We want to know at which strain along [010] under uniaxial stress the volume per atom of NiPtSiGe (Pm) comes to 14.471 Å³, allowing a deviation of 0.003 Å³. Calculations with PET-OMat-S in UPET give the answer. Keep in mind that the settings are fixed in advance. Only -1.5, -0.75, 0, +0.75 and +1.5 % can be used.

As a starting point, we take -0.75 %. The result is 14.439 Å³. We know that stretching a crystal usually gives it more volume. With the current value too low, this points to 0 % as the next setting, which gives 14.466 Å³. The last step went the right way but not far enough. The next run goes further, to +0.75 %, and gives 14.479 Å³. No available setting meets the tolerance. The neighbouring settings 0 % and +0.75 % give results on either side of 14.471 Å³, and of these 0 % comes closest with 14.466 Å³. Interpolating linearly between them, the target would be reached at about +0.29 %.